## A target ionisation energy among films that contain tin

We search 8 films that contain tin for an ionisation energy of 7.8 eV, within 0.1 eV. Candidates are calculated one by one with PBEsol in GPAW. The geometries come from an earlier relaxation with r2SCAN.

The band gap of every candidate is known from earlier calculations. The table lists them.

\begin{tabular}{lrrr}
\hline
candidate & crystal structure & film & band gap (eV) \\
\hline
Si2Sn(100) & I-4m2 & 4.1 Å, H-capped & 1.4 \\
SnS2(001) & Fd-3m & 5.2 Å & 1.2 \\
HfSnO4(110) & I4\_1md & 4.8 Å & 2.3 \\
GeSnSeS(11-20) & R3m & 8.0 Å & 0.9 \\
PbSnS2(010) & Amm2 & 8.2 Å & 1.1 \\
Si5Sn(010) & Imm2 & 17.8 Å, H-capped & 0.5 \\
SnSiO4(100) & P-42\_1m & 4.5 Å & 2.6 \\
Sn3TeSe2(100) & Immm & 4.4 Å & 0.8 \\
\hline
\end{tabular}

For films that contain tin, earlier results show that a larger band gap mostly goes with a higher ionisation energy. This guides the choice.

The first candidate is Si2Sn(100). Its ionisation energy comes out as 4.7 eV. Since the value is too low, the next candidate has a larger band gap. That is SnSiO4(100), with 2.6 eV. Its result is 7.8 eV. So this crystal is the one. The search took two runs.